### Nb2Cr2CN (P4mm): biaxial strain in the (001) plane for a specified density

The biaxial strain in the (001) plane that brings the density of Nb2Cr2CN (P4mm) to 8.245 g/cm³ ± 0.010 g/cm³ is sought, using LDA in SIESTA. Runs are possible only at -2.25, -1.5, -0.75 and 0 %.

Starting at 0 % gives 7.982 g/cm³. The current value is too low, and stretching a crystal usually lowers its density. The search therefore moves to -0.75 %. The result there is 8.067 g/cm³. From a straight line through the last two points, the target lies near -2.32 %. At -2.25 %, the nearest setting, the result is 8.242 g/cm³. The result lies within the tolerance, and no further runs are needed.